Search over biaxial strain in the (010) plane for a target mean nearest-neighbour distance of Sr2ZrO4 (Pbam)

For Sr2ZrO4 (Pbam), the question was at which biaxial strain in the (010) plane its mean nearest-neighbour distance would equal 2.2299 Å, within 0.0006 Å. It was answered with PBE calculations run in VASP. Only -1, -0.5, 0, +0.5 and +1 % were available as settings for the runs.

A first run was made at 0 %, giving 2.2355 Å. At this point the result was too high. It is known that stretching a crystal usually moves its atoms apart, so the search moved to -1 %. This gave 2.2302 Å. The result matched the target of 2.2299 Å within the tolerance, and no further runs were made.